The goal is a strain normal to the plane of -0.946 % for AlGa2N3 (P3m1), within 0.100 %. We vary the biaxial strain in the (0001) plane and calculate with PBEsol in Quantum ESPRESSO 7.5. Calculations are available only at -2, -1, +1 and +2 %.

The first run, at -1 %, gives 0.516 %. Because a crystal that is stretched in a plane usually gets thinner across it, a result that is too high points to +1 %. That setting gives -0.510 %. The last two runs suggest, by a straight line, about +1.8 %. The closest setting we can use is +2 %. It yields -1.011 %. The result lies within the tolerance. The search ends after three runs.